Which of the crystals that contain oxygen has the effective hole mass we want

We're looking through 11 crystals that contain oxygen for an effective hole mass of 2.22 mₑ, with a tolerance of 0.07 mₑ. The effective hole mass of each candidate is calculated with PBE in CP2K as we go. For the structures, we used ones already relaxed with PBE+D3(BJ), a separate method from the one used here.

Earlier calculations have the minimum direct gap for all the candidates, listed below.

| candidate | structure | minimum direct gap (eV) |
|---|---|---|
| LaBiS2O | P4/nmm | 0.87 |
| Ta2BiPS4O4 | Cm | 2.31 |
| TiSb2H2O6 | P-3m1 | 2.34 |
| HfSb2H2O6 | P-3m1 | 3.04 |
| LiNbSb2O6 | P4mm | 1.11 |
| ZnSiO3 | C2/m | 2.75 |
| TaMo2SbO11 | R3m | 2.79 |
| Y2TeSeO | R3m | 1.03 |
| ZrSb2H2O6 | P-3m1 | 3.22 |
| KNbSb2O6 | P4mm | 1.17 |
| ZrPbI2O2 | P4mm | 2.05 |

Earlier results for crystals that contain oxygen show that those with a larger minimum direct gap mostly have a larger effective hole mass, so we use that to choose. Our first calculation is for ZrPbI2O2, which comes to 0.56 mₑ. Below the target. Next is HfSb2H2O6, whose minimum direct gap is larger at 3.04 eV, giving 2.17 mₑ. This is the crystal that meets 2.22 mₑ, and we stop.